Among 10 crystals that contain gallium, the aim is an effective hole mass of 0.38 mₑ within 0.04 mₑ. Candidates are calculated one after another with PBE in VASP 6.6.1.

Known values of band gap, from earlier calculations, are collected in the table below for all candidates.

\begin{tabular}{lrr}
\hline
candidate & structure & band gap (eV) \\
\hline
AlGa5As6 & C222 & 0.41 \\
AlGa5As2P4 & P3m1 & 0.47 \\
AlGa5As5P & Pm & 0.55 \\
Sc3GaB2N6 & Cm & 1.71 \\
Sc2Al3GaN6 & P-1 & 1.35 \\
Al2GaB3P3N3 & P31m & 1.00 \\
BaLaGaO4 & I4mm & 3.09 \\
Al5GaN6 & R32 & 2.76 \\
Al3GaAs3P & Cm & 1.39 \\
LuAlGa2S6 & R3 & 1.11 \\
\hline
\end{tabular}

For crystals that contain gallium, earlier results point to a trend: a larger band gap mostly comes with a larger effective hole mass. The choice of candidates follows it. Starting with Al5GaN6, the calculation gives 0.50 mₑ. Since the result is too high, the next candidate has a smaller band gap. Sc3GaB2N6, with 1.71 eV, gives 1.05 mₑ. Contrary to the rule of thumb, the result for Sc3GaB2N6 is further from the target. The band gap alone does not settle the matter, and the search proceeds. The next candidate, AlGa5As5P, has a smaller band gap (0.55 eV), as the last result was too high. It gives 0.09 mₑ. From a linear estimate through the last two results, the target lies near a band gap of 0.90 eV. The closest remaining candidate is Al2GaB3P3N3, at 1.00 eV, which gives 0.41 mₑ. The target of 0.38 mₑ is met within the tolerance by this crystal, and no further candidates are needed.